The task is to find, among 11 crystals of three elements, a crystal whose cohesive energy is 3.51 eV/atom to within 0.20 eV/atom. Each candidate is calculated in turn with r2SCAN+rVV10, using the unnamed plane-wave code. Below you find the mean atomic mass of each candidate, taken as known before the search starts.

<table>
<tr><th>candidate</th><th>structure</th><th>mean atomic mass (u)</th></tr>
<tr><td>ScOF</td><td>P2_1/c</td><td>26.65</td></tr>
<tr><td>WSeS</td><td>P-3m1</td><td>98.29</td></tr>
<tr><td>Ge2Sb2Te5</td><td>Cm</td><td>114.09</td></tr>
<tr><td>LiInTe2</td><td>chalcopyrite</td><td>94.24</td></tr>
<tr><td>MoSeS</td><td>P-3m1</td><td>68.99</td></tr>
<tr><td>HfSiO4</td><td>I4_1/amd</td><td>45.10</td></tr>
<tr><td>GeSb2Te4</td><td>R-3m</td><td>118.08</td></tr>
<tr><td>ZnSnN2</td><td>Pna2_1</td><td>53.03</td></tr>
<tr><td>SnSeS</td><td>P3m1</td><td>76.58</td></tr>
<tr><td>TiSeS</td><td>P3m1</td><td>52.97</td></tr>
<tr><td>CsGeBr3</td><td>Pm-3m</td><td>89.05</td></tr>
</table>

The choice of candidates is guided by earlier results for crystals of three elements, in which a higher mean atomic mass mostly comes with a lower cohesive energy.

1. The first candidate is CsGeBr3, and the calculation gives 3.09 eV/atom.
2. Since we are below the target, the next candidate should have a lower mean atomic mass. We choose MoSeS, whose mean atomic mass is 68.99 u, and get 4.78 eV/atom.
3. From the last two results, a linear estimate gives a mean atomic mass of roughly 84.06 u. Among the candidates left, SnSeS is nearest with 76.58 u. The result is 3.55 eV/atom.

This is the crystal we wanted, found after three runs.